Searching crystals that contain indium for a wanted elastic constant C11

Which of 8 crystals that contain indium has an elastic constant C11 of 41.13 GPa, within 9.00 GPa? The elastic constant C11 is calculated with PET-MAD-S 1.6 in UPET, one candidate at a time. Known from earlier calculations, the volume per atom of each candidate is given in the following table.

```
candidate     structure  volume per atom (Å³)
Ca3Zr3In2N2       P-4m2                 20.26
InAgCl2            R-3m                 25.96
In4CN3            Pm-3m                 12.88
Na2InBC2          P-6m2                 14.68
AlInAs2            P3m1                 25.59
Y3Sc2InN6          P3m1                 13.19
AlGaIn2Sn8P4      P-6m2                 24.11
GaInSbAs            R3m                 28.81
```

Earlier results for crystals that contain indium show that those with a larger volume per atom mostly have a lower elastic constant C11, and this guides the choice.

First, Ca3Zr3In2N2 is calculated, giving 151.34 GPa.

That is too high, so the next candidate should have a larger volume per atom: InAgCl2, with 25.96 Å³. It gives 35.68 GPa.

The search among the candidates therefore ends with this crystal, whose result lies within the tolerance.